It is to be determined at which biaxial strain in the (001) plane a band gap of 2.697 eV ± 0.020 eV is obtained for HfTiSi2O8 (I-4m2). PBE calculations are run in GPAW 26.7.0 for this. The runs are restricted to -2.4, -1.2, 0, +1.2 and +2.4 %.

First, +2.4 % is tried. This gives 2.357 eV. Too low a value was returned by the first run, made at an extreme setting. This left settings on a single side, of which +1.2 % was taken next. It gave 2.445 eV. Linear estimation from the last two runs points to about −2.2 %, so −2.4 % is used as the nearest setting. This yields 2.687 eV. Since the tolerance is satisfied, the search stops at this point, after three runs.

The table below lists every run described above, in the order in which it was performed.

| strain (%) | band gap (eV) |
|---|---|
| 2.4 | 2.357 |
| 1.2 | 2.445 |
| −2.4 | 2.687 |